Search among crystals of space group P4/mmm for a set elastic constant C13

Goal: among 9 crystals of space group P4/mmm, find one with an elastic constant C13 of 153 GPa (tolerance 7 GPa). Each candidate is calculated separately in Quantum ESPRESSO at the PBEsol level.

Each candidate already has a calculated formation energy. These are:

```
candidate,formation energy (eV/atom)
SrCa2AsN,-1.09
ZnPd,-0.59
CaYPS,-1.90
TaCo2Ag,0.07
Ba2ScTaO6,-3.28
V2AlFe3,-0.33
IrRu,-0.03
NbCo2Rh,-0.28
TaAlPb2O6,-2.28
```

Guide for the choice: in earlier results for crystals of space group P4/mmm, formation energy and elastic constant C13 mostly rise together.

Run 1 is NbCo2Rh. Result: 191 GPa. The result is above target. Next comes ZnPd, whose formation energy is lower at −0.59 eV/atom, and it gives 157 GPa. Close enough to 153 GPa, so this crystal is the answer. Stopped after two runs.